This section determines the biaxial strain in the (010) plane at which Nb3MoSe8 (Pmm2) has a density of 6.576 g/cm³, to within 0.030 g/cm³, using rev-vdW-DF2 calculations in VASP 6.6.1. I could run the calculations only at the following settings: -3, -1.5, 0, +1.5 and +3 %.

At +3 %, the first calculation yielded 6.177 g/cm³. It is known that stretching a crystal usually lowers its density. Because the current value was too low, this pointed to +1.5 % as the next setting, and the run there gave 6.322 g/cm³.

A linear estimate from the last two results puts the target near -1.1 %. I used the closest available setting, -1.5 %, which gave 6.578 g/cm³. Since this value lies within the tolerance, no further runs were needed, and the search took three runs in total.